The question is which of 15 films with (010) faces that contain arsenic comes within 0.08 eV of a band gap of 0.56 eV. Calculations with PBE in VASP check one candidate at a time. The table lists the mean nearest-neighbour distance of every candidate, taken from earlier calculations.

| candidate | crystal structure | film | mean nearest-neighbour distance (Å) |
|---|---|---|---|
| GaInSbAs(010) | Pmm2 | 6.6 Å | 2.655 |
| Ga4SbAs2P(010) | Cm | 10.3 Å | 2.449 |
| Al2GaAsP2(010) | Imm2 | 3.9 Å | 2.329 |
| Al2InBi2As(010) | Cm | 6.7 Å | 2.623 |
| GaIn2Sb2As(010) | Imm2 | 6.7 Å | 2.707 |
| TiAlAs(010) | Fdd2 | 4.4 Å | 2.573 |
| AlIn2As3(010) | Cc | 6.4 Å | 2.533 |
| Bi4AsTe4I(010) | C2/m | 4.3 Å | 2.920 |
| Al4As3P(010) | Cm | 4.0 Å | 2.369 |
| Al3SbAs2(010) | Imm2 | 18.8 Å | 2.510 |
| Ga4InSb2As3(010) | Imm2 | 4.3 Å | 2.519 |
| Al3Ga2Sb2As3(010) | Cm | 6.3 Å | 2.519 |
| Ga4As3P(010) | Cm | 10.1 Å | 2.421 |
| Al4SbAs3(010) | Cm | 4.1 Å | 2.450 |
| Ba4Al2SbAs(010) | – | 10 Å, As at the surface | 3.092 |

Earlier results on films with (010) faces that contain arsenic guide the selection. Where the mean nearest-neighbour distance is larger, the band gap is mostly smaller.

We start with Al2InBi2As(010). Its band gap comes out as 0.00 eV.

The result falls short of the target. We move to a smaller mean nearest-neighbour distance and pick Al4SbAs3(010) (2.450 Å), which gives 1.78 eV.

By a straight line through the last two results, the target lies near a mean nearest-neighbour distance of 2.569 Å. Closest among those left is TiAlAs(010) with 2.573 Å, and it gives 0.00 eV.

The last two results, joined by a straight line, call for a mean nearest-neighbour distance near 2.534 Å. Among the candidates left, AlIn2As3(010) at 2.533 Å comes nearest and gives 0.47 eV.

Since the value is too low, we choose Al3SbAs2(010), whose mean nearest-neighbour distance is smaller at 2.510 Å. Its result is 0.59 eV.

This is the crystal sought. The search takes five runs in all.